Among 15 crystals that contain sulfur, one with a minimum optical phonon frequency of 46 cm⁻¹, within 5 cm⁻¹, is sought. The minimum optical phonon frequency is obtained with PBEsol in VASP 6.6.1, one candidate per run.

Earlier calculations give the volume per atom for every candidate, as shown in the following table.

| candidate | structure | volume per atom (Å³) |
|---|---|---|
| MgZnCd2S4 | Cm | 22.78 |
| MgCd4Se4S | Imm2 | 27.03 |
| Mg2Cd2TeS3 | R3m | 25.77 |
| LaCuSO | P4/nmm | 16.23 |
| ZnHg3Se2S2 | P3m1 | 25.57 |
| Cd4HgSe4S | R3m | 27.68 |
| Y4As2S3 | P-6m2 | 24.60 |
| K4SnS4 | P-43m | 29.82 |
| ZnBeS2 | Pmc2_1 | 16.58 |
| CoSbS | P2_13 | 15.88 |
| Zn4SeS3 | Pm | 20.00 |
| Mg2SeS | R-3m | 18.76 |
| FeAsS | P2_1/c | 13.88 |
| BeAg2GeS4 | I-42m | 19.19 |
| BeSnS2 | P-4m2 | 20.91 |

The candidates are crystals that contain sulfur. For such crystals that contain sulfur, earlier results link a larger volume per atom with a lower minimum optical phonon frequency in most cases. The choice relies on this link.

The first calculation, for Mg2Cd2TeS3, yields a minimum optical phonon frequency of 23 cm⁻¹. To bring the value up, MgZnCd2S4 is calculated next, with a smaller volume per atom of 22.78 Å³. It yields 48 cm⁻¹. The result matches the target of 46 cm⁻¹ within the tolerance, so this crystal is the one sought.